At which pressure does the mean nearest-neighbour distance of ReMoSe4 (P-6m2) come to 2.5176 Å, give or take 0.0007 Å? We answer this with PBE+D3(BJ) runs in VASP. The available settings are limited to 0, 1.5, 3 and 4.5 GPa, and the answer must be sought among these.

The first run, at 0 GPa, gives 2.5269 Å. With the value too high and knowing that pressure usually brings the atoms closer together, we step over to 1.5 GPa. That run gives 2.5221 Å. From a straight line through the two latest results, the target should be near 2.9 GPa. At 3 GPa, the closest option, the result is 2.5174 Å. That matches 2.5176 Å within the tolerance. Search finished.